Calculations with HSE06@PBE in GPAW are used to identify which of 12 crystals of space group P-4m2 reaches a minimum direct gap of 1.7 eV, within 0.1 eV. The candidates are treated one at a time. Before these calculations, the structures were relaxed with a different method, PBE.

The mean atomic mass is already known for each candidate and is listed in the following table.

| candidate | mean atomic mass (u) |
|---|---|
| Zr3HfSe8 | 90.3 |
| Zr2HfGeO8 | 46.8 |
| Al3InAs4 | 61.9 |
| MgZnO2 | 30.4 |
| MgZnTe2 | 86.2 |
| GeSnO4 | 42.6 |
| MgZnS2 | 38.5 |
| InAlN2 | 42.5 |
| MgZnSe2 | 61.9 |
| SiPbC2 | 64.8 |
| LaNbO4 | 49.3 |
| TaAlO4 | 45.3 |

The choice of candidates is guided by a trend seen in earlier results for crystals of space group P-4m2, in which a higher mean atomic mass is mostly accompanied by a smaller minimum direct gap.

For MgZnO2, the first crystal examined, the result is 3.6 eV. The result exceeds the target, and the search turns to a higher mean atomic mass. The choice is Al3InAs4, at 61.9 u, which yields 1.7 eV. Al3InAs4, with 1.7 eV, is the crystal sought, found after two runs.